### Finding the biaxial strain in the (001) plane that gives SrNbO3 (cubic perovskite) a chosen density

Let's find the biaxial strain in the (001) plane at which the density of SrNbO3 (cubic perovskite) hits 5.567 g/cm³, within 0.020 g/cm³. We use CP2K with PBEsol for each run. The list of possible settings is short: -2.4, -1.2, 0, +1.2 and +2.4 %. Nothing outside that list can be run.

The first run is at +1.2 %, and it gives 5.676 g/cm³.

The value so far is too high. We know that stretching a crystal usually lowers its density, so the next setting should be on the side this points to. That is +2.4 %, and it gives 5.577 g/cm³. This is close enough to 5.567 g/cm³, and we can stop after two runs.